We next determine the biaxial strain in the (001) plane that gives Al2Au (antifluorite) a mean nearest-neighbour distance of 2.617 Å, within 0.001 Å, through a series of r2SCAN calculations in the unnamed code. Runs are available at -1, 0, +1 and +2 % and at no other settings.

A first run at +1 % returns 2.609 Å.
The value so far is too low. Since stretching a crystal usually moves its atoms apart, the next run moved to +2 %, which gave 2.617 Å.
This is within the tolerance of the target value, so the search ends here after two runs.